### Finding the biaxial strain in the (110) plane that gives LiCl (rock salt) the wanted maximum zone-centre phonon frequency without LO shift

The task here is to find the biaxial strain in the (110) plane at which LiCl (rock salt) has a maximum zone-centre phonon frequency without LO shift of 232.18 cm⁻¹, allowing 3.00 cm⁻¹ either way. The calculations use PBEsol in VASP. For this question, I am limited to -2, -1, 0, +1 and +2 %.

At 0 % the calculation gives 208.63 cm⁻¹.
The value is too low. With only one run I cannot tell in which direction to move, so I try -2 % next and obtain 254.22 cm⁻¹.
A linear estimate based on the last two runs gives about -1.0 %. Since -1 % is the nearest setting available, I run it and find 231.24 cm⁻¹.
This is within the tolerance, so the search ends here.